The aim is a crystal with a minimum direct gap of 4.280 eV, within 0.100 eV, chosen from 13 crystals that contain aluminium. Candidates are calculated one by one with PBE in Quantum ESPRESSO 7.5. I should add that the structures themselves were relaxed earlier with LDA, not with the method used for these values. What I have to start with is the mean atomic mass of each candidate, listed below.

```
candidate           mean atomic mass (u)
ScAlGaN3 (P3m1)                       31
TaAlPb2O6 (P4/mmm)                    72
Y3Al5N8 (Cmm2)                        32
Al5GaN6 (P31m)                        24
ZnAl2O4 (spinel)                      26
Ga3AlN4 (Cm)                          37
ScAlInN3 (P3m1)                       38
AlGa3P4 (Cm)                          45
AlN (wurtzite)                        20
Al3InN4 (Pm-3m)                       31
ZnAlBiS4 (I-4)                        61
ZnAlBS4 (I-4)                         33
AlCdS2Cl (P2/m)                       48
```

Within crystals that contain aluminium, earlier results point to a trend: the mean atomic mass and the minimum direct gap mostly move in opposite directions. I choose the next candidate with this in mind.

My first choice is ScAlInN3, with a result of 2.270 eV.

Too low, then. I move to Al5GaN6, whose mean atomic mass is lower at 24 u, and get 3.931 eV.

A straight line through the last two results puts the target at a mean atomic mass of about 21 u. Of the crystals left, AlN comes nearest, at 20 u, and it gives 4.326 eV.

This is close enough to the target of 4.280 eV, so I stop here with this crystal after three runs.